I wanted to know at which biaxial strain in the (0001) plane the band gap of NaInSe2 (R-3m) reaches 1.402 eV, within 0.009 eV. I answered this with calculations using r2SCAN+D3(BJ) in VASP. I had relaxed the crystal structures with PBEsol before these calculations. My runs can be set up at -3.6, -2.4, -1.2 and 0 % and nowhere else.

I started at -3.6 %, which gives 1.333 eV. The first run was at an extreme setting and gave a value that was too low. Only settings on one side of it remain, so I continued with -2.4 %, which gives 1.405 eV. This is within the tolerance, so I ended the search here.